Data on crystals that contain lithium: selection by mean nearest-neighbour distance

Sought: a crystal among 10 crystals that contain lithium whose mean nearest-neighbour distance is 2.6667 Å, within 0.0500 Å. The mean nearest-neighbour distance is obtained with PBE in SIESTA, for one candidate at a time. For all candidates, the mean atomic mass is known beforehand. The values are listed below.

```json
[
  {"candidate": "LiCu2", "structure": "P6/mmm", "mean atomic mass (u)": 44.68},
  {"candidate": "Li3GaN2", "structure": "I4_1/amd", "mean atomic mass (u)": 19.76},
  {"candidate": "Li2TaNbS6", "structure": "R-3", "mean atomic mass (u)": 48.01},
  {"candidate": "Li5Mg3", "structure": "Cmmm", "mean atomic mass (u)": 13.45},
  {"candidate": "LiAgSb2F12", "structure": "R-3m", "mean atomic mass (u)": 36.64},
  {"candidate": "Li2AlGaO4", "structure": "C2/m", "mean atomic mass (u)": 21.82},
  {"candidate": "Li2Si2O5", "structure": "Ccc2", "mean atomic mass (u)": 16.67},
  {"candidate": "LiCuPO4", "structure": "R-3", "mean atomic mass (u)": 23.64},
  {"candidate": "Li2SnPbI6", "structure": "P4/m", "mean atomic mass (u)": 110.12},
  {"candidate": "Li2Cd4NiPt", "structure": "R-3m", "mean atomic mass (u)": 89.66}
]
```

Earlier results for crystals that contain lithium show that those with a higher mean atomic mass mostly have a larger mean nearest-neighbour distance. This was used to guide the choice of candidates.

The calculation for the first candidate, Li2AlGaO4, yields 2.0036 Å. Since the value is too low, a candidate with a higher mean atomic mass is chosen. Li2TaNbS6 (48.01 u) gives 2.4551 Å. The last value lies below the target. Moving to a higher mean atomic mass, Li2Cd4NiPt (89.66 u) is calculated, and 2.7282 Å is obtained. The search is concluded without a match. From the results obtained and the rule used to guide the search, the wanted crystal is expected to have a mean atomic mass between 48.01 u and 89.66 u, but none of the untried candidates falls within this interval. The closest value found was that of Li2Cd4NiPt, 2.7282 Å.